Among 13 crystals of space group I4_1md, we look for a formation energy of −1.2114 eV/atom, within 0.0700 eV/atom. Calculations with r2SCAN in the unnamed plane-wave code handle one candidate at a time.

Previous work has computed the mean nearest-neighbour distance for each candidate. The table collects these values.

```
candidate  mean nearest-neighbour distance (Å)
LuCuSeS                                   2.47
LuAuSeS                                   2.70
LuAgSeS                                   2.70
GeSnO4                                    1.91
SiGeO4                                    1.78
TaN                                       2.21
HfSiO4                                    1.80
IrRuO4                                    1.95
TiMoN                                     2.06
TiMoSi                                    2.42
ZrNbCN                                    2.22
Ga2TeSe2                                  2.45
WSiO4                                     1.79
```

In earlier results for crystals of space group I4_1md, those with a larger mean nearest-neighbour distance mostly had a higher formation energy. This rule shapes which candidate comes next. The search opens with GeSnO4. Its formation energy is −1.7943 eV/atom. That is too low, so the next candidate should have a larger mean nearest-neighbour distance. The choice is TaN, whose mean nearest-neighbour distance is 2.21 Å. It gives −1.2955 eV/atom. By a linear estimate, the target sits at a mean nearest-neighbour distance of about 2.26 Å. The best match left is ZrNbCN, whose mean nearest-neighbour distance is 2.22 Å. The calculation gives −1.2412 eV/atom. That makes this crystal the answer. It took three runs to find it.